Which of 11 crystals of space group I-4 has a band gap of 2.4 eV, within 0.2 eV? The band gap is calculated with HSE06@PBE in GPAW, one candidate at a time. Structural relaxation preceded the calculations and was done with PBEsol.

The mean atomic mass of each candidate is known beforehand. The values are:

| candidate | mean atomic mass (u) |
|---|---|
| LaPS4 | 49.7 |
| Ga5Sb4P | 86.7 |
| Al5Sb4As | 69.7 |
| CsAs4F13 | 37.8 |
| CsSb4F13 | 48.2 |
| GaNO4 | 24.6 |
| CsP4F13 | 28.0 |
| In5SbP4 | 82.0 |
| LiIn2AgTe4 | 106.9 |
| Mg2SiSnN4 | 31.4 |
| ZnGa2Te4 | 102.2 |

For crystals of space group I-4, earlier results suggest that a higher mean atomic mass usually comes with a smaller band gap, so the choice follows that trend.

1. For ZnGa2Te4, chosen first, the result is 1.6 eV.
2. The result is below the target. The next candidate should have a lower mean atomic mass, and Ga5Sb4P (mean atomic mass 86.7 u) gives 1.0 eV.
3. The result for Ga5Sb4P moved away from the target, contrary to the rule of thumb. The mean atomic mass is therefore not all that determines the result. The search continues. A candidate with a lower mean atomic mass should bring the value up. The next one is Al5Sb4As, whose mean atomic mass is 69.7 u, and it gives 1.8 eV.
4. A linear estimate places the target near a mean atomic mass of 57.0 u. The next candidate is LaPS4 (49.7 u), the closest of those remaining, with a result of 2.4 eV.

Its result lies within the tolerance, so this is the crystal that was looked for.